The target is a Debye temperature of 442 K, within 20 K, among 15 crystals of space group P4/mmm. Each candidate is calculated separately with PBEsol in VASP.

The table lists the mean nearest-neighbour distance of each candidate from earlier calculations.

| candidate | mean nearest-neighbour distance (Å) |
|---|---|
| BaPd2Bi2 | 2.9449 |
| BaHf2PbO6 | 2.2311 |
| BaZr2PbO6 | 2.2499 |
| NbMo5 | 2.7208 |
| YSc5N6 | 2.2151 |
| Zr3Pd5 | 2.7743 |
| Cs2TaNbO6 | 2.2176 |
| Rb2TaNbO6 | 2.1786 |
| TaW2Mo3 | 2.7279 |
| K2TaNbO6 | 2.1571 |
| Na2TaNbO6 | 2.1325 |
| MnCd2 | 2.7472 |
| Li2AgN | 1.9776 |
| TaMo2 | 2.7384 |
| BaTaNO2 | 2.2159 |

Among crystals of space group P4/mmm, a larger mean nearest-neighbour distance mostly goes with lower values of Debye temperature, according to earlier results. The search uses this.

For Zr3Pd5, the first candidate, the Debye temperature is 293 K. The value is too low, so NbMo5 is tried next for its smaller mean nearest-neighbour distance of 2.7208 Å. It gives 451 K. This crystal is the one looked for, found after two runs.